The task is to find the biaxial strain in the (010) plane at which the mean nearest-neighbour distance of Co2PdPtO4 (C2/m) reaches 1.8965 Å, within 0.0020 Å. This is determined by calculations with LDA in Quantum ESPRESSO. Calculations are available only at the following settings: -2, -1, 0, +1 and +2 %.

At -1 %, the calculated value is 1.8785 Å. Stretching a crystal usually moves its atoms apart, and the value so far is too low. The next run accordingly uses +1 % and yields 1.8997 Å.

Between -1 % and +1 % the result crosses the target, so 0 % is chosen next, giving 1.8919 Å. No setting satisfies the tolerance. The neighbouring settings 0 % and +1 % bracket the target of 1.8965 Å, and of these +1 % comes closest, with 1.8997 Å. Interpolating linearly between them places 1.8965 Å at about +0.6 %.